## Matching a target formation energy within a set of crystals of space group C2/m that contain nitrogen

We have 12 crystals of space group C2/m that contain nitrogen. We want one whose formation energy is -0.80 eV/atom, give or take 0.06 eV/atom. The formation energy comes from PBEsol calculations in ABINIT, one crystal after another.

Known in advance: the mean atomic mass of each candidate. Here it is:

<table>
<tr><th>candidate</th><th>mean atomic mass (u)</th></tr>
<tr><td>GaAlN2</td><td>31.2</td></tr>
<tr><td>Y6ScAlN8</td><td>44.8</td></tr>
<tr><td>Al10GaInN12</td><td>25.9</td></tr>
<tr><td>Sc2AlInN4</td><td>36.0</td></tr>
<tr><td>Sc3Al3In2N8</td><td>34.8</td></tr>
<tr><td>Sc4AlN5</td><td>27.7</td></tr>
<tr><td>Sc4GaN5</td><td>32.0</td></tr>
<tr><td>Y3ScGa2N6</td><td>44.6</td></tr>
<tr><td>WN</td><td>98.9</td></tr>
<tr><td>ScGaIn4N6</td><td>54.8</td></tr>
<tr><td>AlGaInN3</td><td>42.3</td></tr>
<tr><td>ScInN2</td><td>46.9</td></tr>
</table>

In crystals of space group C2/m that contain nitrogen, mean atomic mass and formation energy mostly rise together: a higher mean atomic mass goes with a higher formation energy. Earlier results show this, and we use it here.

The search begins with AlGaInN3, which gives -0.38 eV/atom.

Too high. We move to a lower mean atomic mass and pick Sc4AlN5, whose mean atomic mass is 27.7 u. This gives -1.91 eV/atom.

A straight line through the last two results reaches the target at a mean atomic mass near 38.3 u. The closest candidate still left is Sc2AlInN4 (36.0 u), which gives -1.27 eV/atom.

Result: no match. By the search rule and the data so far, the mean atomic mass should lie between 36.0 u and 42.3 u. The remaining candidates all fall outside this range. Closest result: AlGaInN3, with -0.38 eV/atom.